I sought, among 14 crystals of space group Cmcm, a crystal with a formation energy of -2.68 eV/atom within 0.10 eV/atom. The formation energy was computed with PBE+U in VASP, one candidate at a time.

To guide the search, I use the mean atomic mass, which is known for all candidates and given below.

```
candidate  mean atomic mass (u)
EuGa2Ge4                   83.1
VZnNiO4                    34.1
Gd2Ga9Co3                  79.9
Eu4Pd5P5                   92.5
SrGdBrO2                   71.4
KNaVF5                     26.0
CrTl2O3                    84.8
EuTiSi2O7                  33.5
KNa2NiO3                   27.4
VCrO3F                     28.3
VCoHgO4                    53.5
NaMnGeO4                   30.7
CaMgV2O6                   26.2
EuCo5As3                   74.6
```

In earlier results for crystals of space group Cmcm, the mean atomic mass and the formation energy have mostly risen together, a higher mean atomic mass going with a higher formation energy. I follow this trend in picking the next candidate.

1. A first calculation, for KNa2NiO3, gives -1.41 eV/atom.
2. This is too high, so I turned to a crystal with a lower mean atomic mass: KNaVF5, whose mean atomic mass is 26.0 u. It gives -3.10 eV/atom.
3. As the value is too low, I went on to CaMgV2O6, whose mean atomic mass of 26.2 u is higher. The calculation gives -2.73 eV/atom.

That matches the target of -2.68 eV/atom, and the search among the crystals is complete.